This search concerned the share of Ba replaced by Sr needed for BaTiO3 (cubic perovskite) to reach a density of 5.281 g/cm³, within 0.050 g/cm³. The density was calculated with SevenNet-0, using SevenNet. Runs could be performed only at 0, 33.3, 66.7 and 100 %.

At 33.3 %, the first run gave 5.598 g/cm³. Too high a value had been obtained, and with only one run the direction was unclear. At 66.7 %, the second run gave 5.289 g/cm³. The result lay within the tolerance of the target, so the search for 5.281 g/cm³ was complete after two runs.